### Which of the point defects in crystals that contain gallium has the wanted substitution energy

Of 12 point defects in crystals that contain gallium, I want the one whose substitution energy is 0.72 eV, within 0.10 eV. Calculations with SevenNet-l3i5 in SevenNet 0.13.0 are done for one candidate at a time. For each candidate, the table below lists the distance to the site's neighbours from earlier calculations.

| candidate | crystal structure | defect | mean distance to neighbours (Å) |
|---|---|---|---|
| ScAlGa2N4 | P-42m | Ge-doped, cell of 32 atoms | 1.911 |
| Th2GaH4 | I4/mcm | Si-doped, cell of 42 atoms | 3.160 |
| ZnGaTlO4 | R3m | Cl-doped, cell of 28 atoms | 2.307 |
| Ba2MgGa7 | P-4m2 | Ag-doped, cell of 40 atoms | 2.696 |
| AlGa2Sb3 | P3m1 | Be-doped, cell of 24 atoms | 2.486 |
| GaInTe2 | I4/mcm | Cd-doped, cell of 32 atoms | 3.539 |
| Ga3SbAs2 | I-4m2 | Zn-doped, cell of 30 atoms | 2.505 |
| Ga3As2P | Cm | S-doped, cell of 24 atoms | 2.512 |
| Ga2Ag2TeS3 | C2 | P-doped, cell of 32 atoms | 2.390 |
| GaCuS2 | I-42d | Ge-doped, cell of 32 atoms | 2.349 |
| GaAlAs2 | R3m | Cd-doped, cell of 28 atoms | 2.649 |
| Ga2InAsP2 | P3m1 | S-doped, cell of 24 atoms | 2.541 |

Among point defects in crystals that contain gallium, the distance to the site's neighbours and the substitution energy have mostly moved in opposite directions in earlier results: where the distance to the site's neighbours is larger, the substitution energy is usually lower. The search uses this as a guide.

The calculation for Si-doped Th2GaH4, the first candidate, gives -0.20 eV. The value falls short, so I move to Ag-doped Ba2MgGa7, where the distance to the site's neighbours is smaller (2.696 Å). It gives 0.11 eV. Since the value is too low, a smaller distance to the site's neighbours is needed. Be-doped AlGa2Sb3 has 2.486 Å and gives 0.52 eV. The last two results, on a straight line, call for a distance to the site's neighbours near 2.384 Å. P-doped Ga2Ag2TeS3 comes closest with 2.390 Å and gives 1.04 eV. Summary after four runs: the search found no crystal. With 0.72 eV as the target, the search rule and the results in hand place the wanted distance to the site's neighbours between 2.390 Å and 2.486 Å, and no remaining candidate has a value there. The closest result was 0.52 eV, for Be-doped AlGa2Sb3.